Using LDA in CP2K 2026.2, I looked for the biaxial strain in the (0001) plane at which the strain normal to the plane of ScSb3Te2Se4 (R3m) equals 0.5 % to within 0.1 %. Only the following settings could be computed: -1, -0.5, +0.5 and +1 %.

At +1 %, the result is -0.9 %. So far the value was too low. It is well established that a crystal that is stretched in a plane usually gets thinner across it, so the next setting to try was +0.5 %, and it gave -0.5 %. That step went the right way but not far enough, so I went further, to -0.5 %. It gives 0.5 %. This is within the tolerance, so the search is over.